**Crystals that contain gallium: a search on band gap**

There are 14 crystals that contain gallium to choose from. We want one whose band gap is 1.732 eV, to within 0.070 eV. The band gap is calculated for each candidate in turn, with SIESTA at the PBE+D3(BJ) level.

The table below shows the volume per atom for each candidate. These values come from earlier calculations.

```
candidate,volume per atom (Å³)
AlGaO3 (R-3c),9.358
GaAlAs2 (P3m1),23.169
AlGa3In2Sb6 (P3m1),31.408
Al3Ga2InSe4S2 (Cm),24.604
GaInO3 (Cm),12.380
Ga3InO6 (R3),10.777
Ga2CdTe4 (I-4),32.164
AlGa3In2As6 (P3m1),25.289
Ga2SbAs (P3m1),26.379
Al2Ga2In4Sb3As5 (Amm2),28.269
GaAl3As4 (P-43m),23.200
Ga4TeSe3 (Cm),26.034
AlGa4As5 (R3m),23.419
Ga4SbAsP2 (P-42m),23.360
```

Among crystals that contain gallium, a larger volume per atom mostly goes with a smaller band gap. This comes from earlier results. It helps us pick the next candidate.

We start with AlGa3In2As6. The result is 0.000 eV. The result is below the target. The next candidate should have a smaller volume per atom. We take AlGaO3, whose volume per atom is 9.358 Å³, and get 2.817 eV. Above target. The next choice is GaAlAs2, with a larger volume per atom of 23.169 Å³. Its result is 0.835 eV. This is too low. So we pick a crystal with a smaller volume per atom: GaInO3, at 12.380 Å³. It gives 0.956 eV. Too low. We move to a smaller volume per atom and try Ga3InO6 (10.777 Å³). The result is 1.774 eV. This is the crystal the search was after. It took five runs to find it.